# Searching crystals that contain silicon for a target maximum atomic spin moment

The task: find one of 9 crystals that contain silicon whose maximum atomic spin moment is 6.88 μB, within 0.10 μB. We calculate candidates one by one with PBE+U in VASP.

Earlier calculations give the volume per atom of each candidate. The table lists them.

| candidate | volume per atom (Å³) |
|---|---|
| GdFe10Si2 (Immm) | 12.72 |
| Ba2CoSi2O7 (P-42_1m) | 15.65 |
| Eu2Ru5Si9 (I4/mmm) | 15.31 |
| Gd3SiGe (Cmmm) | 24.98 |
| Eu2Zr2Si3Sb5 (P-4m2) | 24.59 |
| Gd4Rh4Si3 (C2/c) | 19.40 |
| EuRuSi (Pnma) | 19.18 |
| FeCuSiO4 (Pnma) | 11.35 |
| Gd2Ga6AuSi4 (R-3m) | 20.55 |

We draw on earlier results for crystals that contain silicon. In these, a larger volume per atom mostly means a larger maximum atomic spin moment. That steers the choice.

First we calculate EuRuSi. We get 6.71 μB. Below the target. Next comes Gd4Rh4Si3, with a larger volume per atom of 19.40 Å³. It gives 6.94 μB. This crystal meets the target. No further calculation is needed.